# Crystals of three elements: a search on Debye temperature

Question: which of 8 crystals of three elements has a Debye temperature of 582 K, within 20 K? We calculate the Debye temperature one candidate at a time, using SevenNet-l3i5 in SevenNet.

Known values of mean atomic mass for the candidates:

| candidate | structure | mean atomic mass (u) |
|---|---|---|
| GaBiO3 | Imma | 65 |
| TlCu3O2 | R-3m | 71 |
| Sc4InN5 | C2/m | 36 |
| TiAlN2 | P-4m2 | 26 |
| FeNi3O4 | Pm-3m | 37 |
| Na3AsSe3 | R3c | 54 |
| Ta3VC4 | Cmmm | 80 |
| Hf3Ti5N8 | P-4m2 | 55 |

For crystals of three elements, earlier results link mean atomic mass and Debye temperature. As the mean atomic mass rises, the Debye temperature usually falls. The choice follows that link.

The first candidate is TlCu3O2. Its Debye temperature comes out as 139 K. Too low. We move to a lower mean atomic mass and try FeNi3O4 (37 u). The result is 600 K. This is the crystal the search was after. It took two runs to find it.